**Finding the pressure that gives MnI2 (CdI2 type) a chosen maximum atomic spin moment**

At which pressure does MnI2 (CdI2 type) have a maximum atomic spin moment of 4.303 μB, within 0.004 μB? Calculations with rev-vdW-DF2 in VASP provide the answer. The calculations can only be run at the following settings: 0, 2, 4, 6 and 8 GPa.

The first run, at 2 GPa, gives 4.313 μB. That is too high, and a single run does not show which way to move, so a second run follows at 6 GPa. It gives 4.271 μB. The runs at 2 GPa and 6 GPa fall on either side of the target, so we try 4 GPa between them. This yields 4.291 μB. At this point the target of 4.303 μB is bracketed by the neighbouring settings 2 GPa and 4 GPa, yet both results still miss the tolerance. The closest result belongs to 2 GPa, namely 4.313 μB. If we join the two results by a straight line, it crosses the target at about 2.9 GPa.